Choice of the strain along [010] under uniaxial stress for a given minimum direct gap of W2Mo2SeS7 (Pm)

The aim is to find the strain along [010] under uniaxial stress at which W2Mo2SeS7 (Pm) has a minimum direct gap of 1.61 eV, to within 0.01 eV. Calculations use GFN1-xTB in tblite. Only the settings -3, -2, -1 and 0 % can be used.

The first run, at 0 %, gives 1.50 eV. The first run used a setting at one end of the range. Its result was too low. Only settings on one side remain, so the next run uses -1 %. It gives 1.55 eV. A straight line through the last two runs reaches the target at about -2.2 %. The nearest available setting is -2 %. It gives 1.59 eV. The last step went the right way but not far enough. The next run is at -3 %. It gives 1.61 eV. The target is met within the tolerance, and the search is complete.